Using MACE-MPA-0+D3(BJ) in MACE, we searched for the share of In replaced by Al at which the density of GaIn3O6 (R3) came to 6.708 g/cm³, within 0.100 g/cm³. We were able to run the calculations at 0, 33.3, 66.7 and 100 % and at no other settings.

I started at 100 %, which gave 4.618 g/cm³. Since the first run had been at the end of the available settings and its value was too low, the remaining candidates all lay on one side. Running 33.3 % next gave 6.507 g/cm³. Since the last step moved toward the target without reaching it, the next run was made further on, at 0 %, and gave 6.993 g/cm³. The search ended without a suitable setting. The target of 6.708 g/cm³ lay between the results for 0 % and 33.3 %, which are neighbouring settings, but neither result was within the tolerance. The closer one was 33.3 %, with 6.507 g/cm³, and a straight line between the two results reached the target at about 20 %.